## Target volume per atom of Se (P3_221) and the strain along [11-20] under uniaxial stress that yields it

We search for the strain along [11-20] under uniaxial stress at which the volume per atom of Se (P3_221) reaches 24.29 Å³ within 0.02 Å³, using PBE+D3(BJ) calculations in GPAW. The available settings are limited to -1.6, -0.8, 0, +0.8 and +1.6 %.

We start at 0 % and obtain 24.19 Å³.

We know that stretching a crystal usually gives it more volume. As the present value is too low, the search continues with +1.6 % and obtains 24.40 Å³.

The last two runs define a straight line that meets the target at about +0.76 %. We therefore calculate at +0.8 %, the nearest option, which gives 24.30 Å³.

This satisfies the tolerance, and the search concludes.